## Biaxial strain in the (0001) plane as a route to a target density of states at the Fermi level in CoTe (NiAs type)

Calculations with PBE in CP2K 2026.2 serve to find the biaxial strain in the (0001) plane that brings the density of states at the Fermi level of CoTe (NiAs type) to 0.958 states/eV per atom, to within 0.004 states/eV per atom. Calculations are available only at -1.5, -0.75, 0, +0.75 and +1.5 %, so the answer must be chosen from these settings.

The first run, at 0 %, gives 0.936 states/eV per atom.

This is too low, and one run does not show which way to go, so a second run follows at +1.5 %. It gives 0.982 states/eV per atom.

The last two points, joined by a straight line, meet the target at roughly +0.72 %. The closest available setting is +0.75 %, with a result of 0.960 states/eV per atom.

This agrees with the target of 0.958 states/eV per atom within the tolerance, so the search ends after three runs.